### Finding the strain along [110] under uniaxial stress that gives GeSn (I-4m2) the mean nearest-neighbour distance we want

Here is how I looked for the strain along [110] under uniaxial stress that brings the mean nearest-neighbour distance of GeSn (I-4m2) to 2.914 Å, within 0.002 Å. All runs used PBE in VASP 6.6.1. For the setting itself, the options are limited to 0, +1.2, +2.4 and +3.6 %.

The first run, at +1.2 %, gave 2.888 Å. With the current value too low, and given that stretching a crystal usually moves its atoms apart, the sensible next step was +2.4 %. It produced 2.900 Å. From a linear estimate through the last two runs, the target should be at about +3.8 %. At +3.6 %, the nearest available setting, the result was 2.913 Å. This lands close enough to the target of 2.914 Å, and the search ended after three runs.